Search over pressure for a target minimum direct gap in Pb2SeS (R-3m)

Calculations with revPBE in FLEUR MaX-R8.1 serve to locate the pressure at which Pb2SeS (R-3m) reaches a minimum direct gap of 0.267 eV, within 0.006 eV. The crystal structures had been relaxed with PBEsol before these calculations. Runs are possible at 0, 0.5, 1 and 2 GPa only, so the answer has to be one of these settings.

With the setting at 0 GPa, the first result is 0.335 eV. A value above the target came from the very first run, which used an extreme setting. Only the settings on the opposite side are left, and 1 GPa is tried next, giving 0.270 eV. With this value inside the tolerance, the search stops after two runs.